At which share of W replaced by Nb does the volume per atom of Ta3W5 (Pmmm) reach 17.8 Å³, within 0.1 Å³? We answer this with optB88-vdW calculations in SIESTA. We can only run the calculations at 0, 20, 60, 80 and 100 %.

A first calculation at 0 % returns 16.8 Å³. After a first run at the end of the range that came out too low, only one direction is left. 20 % gives 17.1 Å³. A straight line through the last two runs reaches the target near 67 %. The closest available setting is 60 %, which gives 17.5 Å³. The change was in the right direction but too small. A run further on, at 100 %, gives 18.1 Å³. A straight line through the last two points gives about 80 %. The nearest available setting is 80 %. It yields 17.8 Å³. That is close enough to 17.8 Å³. The search stops after five runs.